We have 12 crystals of three elements and want one whose shear modulus is 146.10 GPa, give or take 5.00 GPa. The shear modulus is calculated with UPET at the PET-MAD-S 1.6 level, one crystal at a time. Here is the volume per atom of each candidate, as found in earlier calculations.

```
candidate         structure  volume per atom (Å³)
Hg4TeS3                P3m1                28.309
Al5Sb2P3                 Cm                23.764
Zn3Ag3Au2              P4mm                16.187
Ta3VB4                   Cm                10.736
Al2GaN3               I-4m2                10.752
GaAlAs2              Pmn2_1                22.892
AlRu2Mo             Heusler                14.168
Ti3SiGe2           P6_3/mmc                17.105
BaTaO3     cubic perovskite                13.647
Al2SbAs                Pmm2                26.082
HfSiC2                  R3m                13.111
Zr3InN4               Pm-3m                12.331
```

A helpful pattern from earlier results on crystals of three elements is that a larger volume per atom usually comes with a lower shear modulus. We follow it when choosing. The first candidate is AlRu2Mo. Its shear modulus comes out as 86.28 GPa. The result is below the target, so the next candidate should have a smaller volume per atom. We choose Ta3VB4, with 10.736 Å³, and get 204.30 GPa. A straight line through the last two results puts the target at a volume per atom of about 12.428 Å³. Of the crystals left, Zr3InN4 comes nearest, with 12.331 Å³, and it gives 115.78 GPa. Using a linear estimate from the last two results, the target should lie at a volume per atom of about 11.785 Å³. The nearest candidate left is Al2GaN3, at 10.752 Å³, which gives 124.83 GPa. Here the search finishes, and it has not turned up the crystal we wanted. Based on our results and on the rule used to choose candidates, a volume per atom between 10.736 Å³ and 10.752 Å³ would be expected, but none of the candidates still untried has one. Of everything we computed, Al2GaN3's value of 124.83 GPa was the closest.